Which of the crystals that contain platinum has the band gap we want

Which of 10 crystals that contain platinum has a band gap of 1.819 eV, within 0.040 eV? To find out, we run HSE06@PBE calculations in GPAW 26.7.0, one candidate per run. One thing to keep in mind is that the structures were relaxed beforehand with a different method, r2SCAN. For every candidate, we already know the mean atomic mass, listed here:

```
candidate           mean atomic mass (u)
Cs2PtI6 (Fm-3m)                      136
KPt2S3 (R-3m)                         88
Cs2PtBr6 (Fm-3m)                     104
Cs2PdPt2Se4 (Fmmm)                   120
Rb2PtI6 (Fm-3m)                      125
Na2PtH6 (Fm-3m)                       27
CsPt2Se3 (R-3m)                      127
K2PtBr6 (Fm-3m)                       84
Rb2Pt3Se4 (Fmmm)                     119
CsKPtC2 (P2/c)                        78
```

Going by earlier results for crystals that contain platinum, those whose mean atomic mass is higher mostly have a band gap that is smaller. That steers the next pick.

The first candidate is Rb2PtI6, and it gives 1.117 eV. The result lies below the target. The next candidate therefore has a lower mean atomic mass, namely Cs2PtBr6 at 104 u, and gives 2.373 eV. If the change between the last two results were linear, the target would sit at a mean atomic mass of about 113 u. Among those left, Rb2Pt3Se4 is closest at 119 u. It gives 1.910 eV. From a straight line through the last two results, we'd want a mean atomic mass around 122 u. That points to Cs2PdPt2Se4 (120 u), with a result of 1.688 eV. So this is where the search ends up after four runs. From the results so far and the rule we used to steer it, the crystal we want should have a mean atomic mass between 119 u and 120 u, with 1.819 eV as the goal. None of the candidates we haven't tried yet falls inside that range. The closest result was for Rb2Pt3Se4, at 1.910 eV.